The aim is a product of resistivity and mean free path of 11.806 ×10⁻¹⁶ Ω m², within 0.200 ×10⁻¹⁶ Ω m², among 15 crystals of two elements. Each candidate gets its own r2SCAN calculation in the unnamed code. Relaxation of the structures was done separately, with PBEsol, ahead of these runs.

Earlier calculations already give the Fermi velocity of every candidate, listed below.

```
candidate           mean Fermi velocity (×10⁵ m/s)
AlCu3 (Fm-3m)                               12.290
TiGa (CsCl type)                             2.997
ZnCu (CsCl type)                            13.430
Li3Si (Cu3Au type)                           6.834
InRh (CsCl type)                             4.064
LaSe (rock salt)                             7.256
ScZn (Fd-3m)                                 2.076
Ta2Ag (CdI2 type)                            5.412
YTe (WC type)                                2.811
CuS (NiAs type)                              4.689
NiAg3 (P-6m2)                                6.201
Al3Ag (P-6m2)                               10.631
IrRu (P-3m1)                                 5.636
Ba2N (R-3m)                                  2.991
NiCu3 (P-6m2)                                5.730
```

Among crystals of two elements, a higher Fermi velocity has mostly gone with a smaller product of resistivity and mean free path in earlier results, so the choice is made with that in mind.

First candidate: AlCu3, with a product of resistivity and mean free path of 7.095 ×10⁻¹⁶ Ω m². Below target, so the next pick is LaSe, whose Fermi velocity, 7.256 ×10⁵ m/s, is lower. Result: 11.695 ×10⁻¹⁶ Ω m². That matches the target within tolerance, and the search ends with this crystal.